**Finding a crystal with a set mean nearest-neighbour distance among crystals of two elements**

I searched 12 crystals of two elements for one with a mean nearest-neighbour distance of 2.864 Å, allowing 0.040 Å either way. The mean nearest-neighbour distance of each candidate came from a separate PET-OMat-S calculation in UPET. Before starting, we already had the mean atomic mass for all candidates, given in the following table.

```
candidate    structure  mean atomic mass (u)
MoAs            I4_1md                 85.44
Fe2Ni           I4/mmm                 56.79
ZrRh         CsCl type                 97.07
Ga2S3             R-3c                 47.13
Be3Cu             C2/m                 22.65
ZnPb3            Fm-3m                171.74
FePb             P2_13                131.52
KSn               Cmcm                 78.90
YIr2       cubic Laves                157.78
Zn2Cu5            C2/m                 64.07
TiRu            P4/nmm                 74.47
ZrAl2      cubic Laves                 48.40
```

For crystals of two elements, earlier results suggest a trend: the mean atomic mass and the mean nearest-neighbour distance tend to rise together, so those with a higher mean atomic mass mostly have a larger mean nearest-neighbour distance. This guides which one to pick.

The search begins with MoAs. Its mean nearest-neighbour distance is 2.563 Å.

That is too low, so the next candidate should have a higher mean atomic mass: ZrRh, with a mean atomic mass of 97.07 u. It gives 2.853 Å.

This is close enough to the target of 2.864 Å, so the search ends here, after two runs.